A crystal with a transverse speed of sound of 3.408 km/s within 0.060 km/s is sought among 11 crystals that contain lithium. The calculations, performed one candidate at a time, employ r2SCAN in the unnamed code. The volume per atom of each candidate, known from earlier calculations, is listed below.

```
candidate,structure,volume per atom (Å³)
LiCoIrSi,F-43m,11.0
CsLiCrO4,F-43m,19.1
CsLiWO4,F-43m,21.5
BaSrLi2Bi2,P-3m1,31.5
Li2PtO2,Immm,10.4
CsLiMoO4,F-43m,21.3
NaLiTe,P4/nmm,25.0
LiPt5,P6/mmm,17.5
Li3Ag5O4,C2/m,14.7
LiTaO3,R3c,10.5
Li2MgBi,P4/mmm,20.9
```

Among crystals that contain lithium, previous calculations indicate that a larger volume per atom generally accompanies a lower transverse speed of sound, and the selection is made accordingly.

The search starts with NaLiTe, which gives 2.134 km/s.

The result being too low, the search proceeds to LiTaO3, whose volume per atom of 10.5 Å³ is smaller. It returns 3.532 km/s.

From a straight line through the last two results, a volume per atom of about 11.8 Å³ is expected to meet the target. The remaining candidate nearest to this is LiCoIrSi, at 11.0 Å³, giving 3.413 km/s.

Accordingly, this is the crystal in question, and the search ends here.